**Finding a crystal with a given band gap among crystals that contain chlorine**

Among 9 crystals that contain chlorine, we look for one whose band gap equals 7.7 eV to within 0.2 eV. The band gap is calculated with PBE0 in PySCF, one candidate after another. All crystal structures had first been relaxed with PBE, and the calculations were then carried out on those structures. For each candidate the mean atomic mass is already known, as the following table shows.

| candidate | mean atomic mass (u) |
|---|---|
| KCl (rock salt) | 37 |
| RbClO3 (R3m) | 34 |
| LaCl3 (P6_3/m) | 61 |
| LiAuCl2 (P3m1) | 69 |
| LiCuCl2 (P3m1) | 35 |
| K3BrCl2 (Immm) | 45 |
| AgCl (wurtzite) | 72 |
| Cs3BrCl2 (Immm) | 92 |
| AgCl (rock salt) | 72 |

Since earlier results for crystals that contain chlorine mostly pair a higher mean atomic mass with a smaller band gap, we can use the mean atomic mass to steer the search among these candidates.

1. Beginning with LiCuCl2, we find a band gap of 3.4 eV.
2. To raise the result, a candidate with a lower mean atomic mass is selected: RbClO3 (34 u), giving 7.8 eV.

That falls within the tolerance, so the search ends here with this crystal after two runs.